Target for Nb2WMoS8 (Cm): volume per atom of 17.4 Å³, tolerance 0.1 Å³. The setting varied is strain along [001] under uniaxial stress. Calculations use PBE+D3(BJ) in VASP. Runs are possible only at -4.5, -3, -1.5 and 0 %.

The starting run, at 0 %, yields 18.0 Å³. As stretching a crystal usually gives it more volume, a value that is too high calls for a step toward -1.5 %. That run gives 17.8 Å³.

The last two runs put the target at about -4.5 % on a straight line. The closest setting, -4.5 %, gives 17.4 Å³. The target is met within tolerance after three runs. No further runs.